The aim is to find the biaxial strain in the (0001) plane that brings the volume per atom of Zr4Al2CN (P-3m1) to 16.19 Å³, with a tolerance of 0.04 Å³. Runs were done with PET-OMAD-S in UPET. It should be kept in mind that calculations are possible at -1.2, 0, +1.2 and +2.4 % and at no other settings.

Starting at +2.4 %, the result is 17.01 Å³. The value so far is too high. Since stretching a crystal usually gives it more volume, the next run uses 0 %, which gives 16.48 Å³. A straight line through the last two runs reaches the target at about -1.3 %. The nearest available setting is -1.2 %, which gives 16.21 Å³. The target of 16.19 Å³ is thus met within tolerance, and the search stops here.